Which of the crystals of space group I4mm that contain oxygen comes closest to the target volume per atom

Using SevenNet-0 in SevenNet 0.13.0, we searched among 13 crystals of space group I4mm that contain oxygen for one whose volume per atom is 14.0 Å³, allowing a deviation of 0.3 Å³, and calculated the candidates one by one.

The table below gives the mean atomic mass of each candidate, which was known before the search began.

| candidate | mean atomic mass (u) |
|---|---|
| Sr3HfTiO7 | 50.1 |
| InBiTeO2 | 96.7 |
| KLi2AuO2 | 47.0 |
| LuYMgO4 | 50.3 |
| BaAl2Pb3Bi2O12 | 71.1 |
| InBiSeO2 | 87.0 |
| HfTiGe2O6 | 46.8 |
| SnPbSO2 | 78.0 |
| BaTa2Al2Pb3O12 | 68.3 |
| InBiSO2 | 77.6 |
| Y4BrCl3O4 | 50.5 |
| BaPb3O4 | 102.9 |
| SrCaTiO4 | 34.2 |

For crystals of space group I4mm that contain oxygen, previous results indicate that the volume per atom tends to be larger where the mean atomic mass is higher, and the choice of the next candidate followed this trend.

For LuYMgO4, the first candidate, the volume per atom turned out to be 12.0 Å³. As that fell short of the target, BaTa2Al2Pb3O12 followed, a crystal with a higher mean atomic mass (68.3 u), and it gave 12.7 Å³. From a linear estimate based on the last two results we expected the target near a mean atomic mass of 101.7 u, so we took BaPb3O4, the closest remaining candidate at 102.9 u, and obtained 21.3 Å³. Drawing a straight line through the two most recent results points to a mean atomic mass of roughly 73.5 u. Among the candidates left, BaAl2Pb3Bi2O12 lies closest, at 71.1 u, and its calculation returned 13.9 Å³. This brought the search to an end after four runs: BaAl2Pb3Bi2O12 gives 13.9 Å³, as close to 14.0 Å³ as required.